### Screening of crystals that contain lithium by band gap

The task is to find which of 11 crystals that contain lithium has a band gap of 0.5 eV, within 0.1 eV. The band gap is calculated for one candidate at a time with PBE in FLEUR MaX-R8.1. All calculations start from geometries relaxed with PBEsol.

The candidates and their known values of the mean atomic mass are listed below.

```
candidate,structure,mean atomic mass (u)
LiH,rock salt,3.97
Li2O,Pn-3m,9.96
LiNbO3,R-3,29.57
LiCdAg6,P4/mmm,95.82
Li3Ga2,R-3m,32.05
LiBiO2,I4_1/amd,61.98
LiAg3Br4,Pm-3m,81.27
Cs2LiMoF6,Fm-3m,48.27
Li3SbS3,R-3,34.11
Cs2LiBiCl6,P4/mmm,69.44
Li2TaNbO6,P4/mmm,38.37
```

In earlier work on crystals that contain lithium, crystals with a higher mean atomic mass have mostly shown a smaller band gap. The next candidate is chosen with this in mind.

1. First, Li2O was calculated, giving 2.8 eV.
2. Too high. Following the rule of thumb, LiBiO2 was chosen next for its higher mean atomic mass of 61.98 u, and it gave 0.5 eV.

The result matches the target of 0.5 eV, so this is the crystal that was looked for. The search took two runs.